### CsTlBrF2 (Imm2): adjusting strain along [001] under uniaxial stress to reach a required minimum direct gap

We seek the strain along [001] under uniaxial stress for which the calculated minimum direct gap of CsTlBrF2 (Imm2) equals 3.984 eV within 0.005 eV. All runs use GLLB-SC in GPAW. Before these calculations, the structures had been relaxed with a different method, PBE. The admissible settings are -1, 0, +1 and +2 %, and no values between them are computed.

We begin at 0 %, which yields 3.949 eV. The result falls short of the target, but from one run alone the direction of change is unknown. A second run at +2 % gives 3.885 eV. A straight line through the last two runs reaches the target at about −1.1 %. The nearest available setting is −1 %, which gives 3.984 eV. Since this value is within the tolerance, no further run is needed. In total, the search took three runs.